This search looks for the biaxial strain in its plane at which ZrTaSe4 (single layer) reaches a mean nearest-neighbour distance of 2.6414 Å, within 0.0010 Å. I ran the calculations with PBE in VASP. Only the settings 0, +0.8, +1.6 and +3.2 % are open to me for calculations.

I started at 0 % and obtained 2.6329 Å. So far the result is too low. It is known that stretching a crystal usually moves its atoms apart. On that basis I continued with +1.6 %, which gave 2.6421 Å. The result lies within the tolerance of the target, so no further runs are needed. Interpolating between the runs, exactly 2.6414 Å would be reached at about +1.478 %.